Among 12 crystals that contain barium, a maximum zone-centre phonon frequency without LO shift of 594.50 cm⁻¹, within 20.00 cm⁻¹, is sought. Each candidate is calculated in turn with PBEsol in the unnamed code.

The table gives the bulk modulus of every candidate from earlier calculations.

| candidate | structure | bulk modulus (GPa) |
|---|---|---|
| Ba2FeBiO6 | Fm-3m | 136.3 |
| Ba3HfSn2O9 | P-3m1 | 158.2 |
| Ba2Cu2O3 | C2/m | 51.5 |
| Ba3Hf2SnO9 | P4/mmm | 163.7 |
| BaSnO3 | cubic perovskite | 151.2 |
| Ba3ZrSn2O9 | P-3m1 | 156.1 |
| BaCuGe3 | I4mm | 69.8 |
| Ba3LaPb2 | Immm | 24.5 |
| Ba3Zr2TiO9 | P-3m1 | 167.9 |
| BaLiP | P-62m | 40.1 |
| Ba2FeHgS4 | P4/mmm | 37.5 |
| Ba2GaOsO6 | Fm-3m | 170.2 |

For crystals that contain barium, earlier results link a higher bulk modulus to a higher maximum zone-centre phonon frequency without LO shift in most cases. The choice follows this rule.

First candidate: Ba3ZrSn2O9. Its maximum zone-centre phonon frequency without LO shift comes out as 770.21 cm⁻¹.

Too high. Next is a crystal with a lower bulk modulus: Ba2FeBiO6, at 136.3 GPa. It gives 597.60 cm⁻¹.

This is within the tolerance, and the search stops at this crystal after two runs.